Candidates are taken from 14 crystals that contain tantalum and calculated one by one with SIESTA 5.4.2 at the vdW-DF level, until one has a formation energy within 0.100 eV/atom of -2.398 eV/atom.

Earlier calculations give the following mean nearest-neighbour distance for each candidate.

```
candidate          structure  mean nearest-neighbour distance (Å)
TaN                NiAs type                                2.243
YTaO4                   C2/c                                1.980
TaCo               CsCl type                                2.692
Ta2NbCN2                  Cm                                2.111
TaNb                  P2_1/m                                2.869
TaAl3Ni2              P4/mmm                                2.591
TaNbW2                 F-43m                                2.827
HfTaC2                 P-4m2                                2.130
TaVW2                   Pmmm                                2.770
ZrTa2CN2                  Cm                                2.135
MgTaO3      cubic perovskite                                2.177
ScTaPb2O6               Amm2                                2.089
Ta2Nb4C3N3              P3m1                                2.228
YTaO4                  P-4m2                                2.116
```

In earlier results for crystals that contain tantalum, mean nearest-neighbour distance and formation energy mostly rise together: a larger mean nearest-neighbour distance means a higher formation energy. This informs which candidate is tried.

Ta2Nb4C3N3 is calculated first. Result: -0.953 eV/atom. The result exceeds the target. The next choice, YTaO4 (C2/c), has a smaller mean nearest-neighbour distance of 1.980 Å and gives -3.543 eV/atom. Fitting a straight line to the last two points gives a mean nearest-neighbour distance of about 2.090 Å. ScTaPb2O6, at 2.089 Å, is the nearest match left. It yields -2.573 eV/atom. Linear estimate from the last two results: mean nearest-neighbour distance ≈ 2.109 Å. Nearest remaining candidate: Ta2NbCN2 (2.111 Å), result -1.055 eV/atom. Status: no match. Expected mean nearest-neighbour distance range, from the results so far and the search rule: 2.089 Å to 2.111 Å. Untried candidates in that range: none. Closest result: ScTaPb2O6, with -2.573 eV/atom.